I have 12 films that contain lead to choose from, and I want one with an ionisation energy of 4.548 eV within 0.060 eV. I compute the ionisation energy for one candidate at a time, with PBE in Quantum ESPRESSO. Earlier calculations already provide the band gap of each candidate. I list these values here.

| candidate | crystal structure | film | band gap (eV) |
|---|---|---|---|
| Sn4PbTe2S3(11-20) | R3m | 4.3 Å | 1.2 |
| SnPbO2(11-20) | R3m | 7.6 Å | 1.4 |
| Sn2Pb3S5(010) | C2/m | 8.4 Å | 1.1 |
| SiPb(11-20) | wurtzite | 4.4 Å | 0.5 |
| Pb5Se2S3(100) | Imm2 | 8.6 Å | 1.3 |
| Pb3TeSeS(010) | Imm2 | 9.5 Å | 0.8 |
| SnPbTeS(010) | Cm | 6.6 Å | 0.5 |
| PbSb2O6(11-20) | P-31m | 8.1 Å | 2.3 |
| CdPb2As2(100) | Cmc2_1 | 4.5 Å | 0.8 |
| SnPb4SeS4(100) | I4mm | 8.5 Å | 1.2 |
| CsPbBr3(100) | I4/mcm | 4.2 Å | 1.9 |
| PbSbBrO2(100) | I4mm | 3.9 Å | 2.6 |

For films that contain lead, the ionisation energy is mostly higher where the band gap is larger, according to earlier results. This guided my choice. The first calculation, for Pb5Se2S3(100), gives 4.660 eV. The value is above the target. I therefore chose SnPb4SeS4(100), with its smaller band gap of 1.2 eV, and got 4.610 eV. Since the result is too high, I moved to Sn2Pb3S5(010), whose band gap is smaller at 1.1 eV. The result is 4.523 eV. With this result, I have found the crystal I was looking for, after three runs.